For Ga2O3 (R-3c), find the biaxial strain in the (0001) plane that gives an in-plane stress of 7.3 GPa, within 0.7 GPa. Method PBEsol, program VASP. Only -1.6, -0.8, +0.8 and +1.6 % are available as settings.

The first setting, -0.8 %, gives -3.7 GPa. Because more stretching needs more tensile stress and the current value is too low, +1.6 % is tried next. It gives 7.1 GPa. The target of 7.3 GPa is met within tolerance, so the search stops here.